## Finding the shear strain between [001] and [110] at which Ba2ZrSnO6 (Fm-3m) reaches the wanted mean nearest-neighbour distance

At which shear strain between [001] and [110] does the mean nearest-neighbour distance of Ba2ZrSnO6 (Fm-3m) come to 2.2454 Å, within 0.0004 Å? We answer this with r2SCAN calculations in the unnamed code. Calculations can be run at 0, +1.2, +2.4 and +3.6 % and at no other settings.

The first run, at 0 %, gives 2.2483 Å. Result of the first run: too high, at the end of the range of settings. The search therefore continues on the one remaining side, with +1.2 %, which gives 2.2455 Å. The target, 2.2454 Å, is met within tolerance. Search complete.